Here we search among crystals. There are 10 crystals of space group Immm to choose from. We want a density of 7.9 g/cm³ (within 0.2 g/cm³). Each calculation uses VASP 6.6.1 with r2SCAN and covers one candidate. The table below lists the mean atomic mass of each candidate. These values are already known.

```
candidate  mean atomic mass (u)
YbB                          92
Rb2BiSb2                    125
La2FeCo2C                    77
YSe2                         82
CuSb                         93
CeO2                         57
SnO3                         42
Sc2Al                        39
Br                           80
Pt                          195
```

We can use a trend seen in crystals of space group Immm. Those with a higher mean atomic mass mostly have a higher density. We begin with SnO3. Its calculated density is 6.4 g/cm³. Since the value is too low, a crystal with a higher mean atomic mass is chosen next. This is CeO2, with 57 u, and it gives 7.1 g/cm³. A linear estimate gives a mean atomic mass of about 74 u. We choose La2FeCo2C, whose mean atomic mass of 77 u is the closest remaining. The calculation gives 7.2 g/cm³. To bring the value up, the next candidate has a higher mean atomic mass: YSe2 (82 u). The result is 5.3 g/cm³. This is a setback. YSe2 took us away from the target, against the rule of thumb. The mean atomic mass alone does not decide the result. We go on. With the result below the target, the search moved to CuSb, whose mean atomic mass is higher at 93 u, and obtained 7.9 g/cm³. This crystal is the one we were looking for.